This brief records a search for the pressure that brings the density of ReMoSe4 (P-6m2) to 8.993 g/cm³, to within 0.030 g/cm³, using PBE+D3(BJ) as implemented in GPAW. The runs were restricted to 0, 1.5, 3 and 4.5 GPa, and no other settings can be evaluated.

The run at 0 GPa returns 8.573 g/cm³. At this stage the result is too low. It is known that pressure raises the density. The search therefore moves to 1.5 GPa, where the value is 8.801 g/cm³. From the last two runs, a linear estimate puts the target at approximately 2.8 GPa. The nearest setting that can be used is 3 GPa, which gives 8.991 g/cm³. The value is sufficiently close to the target of 8.993 g/cm³, and the search is complete after three runs.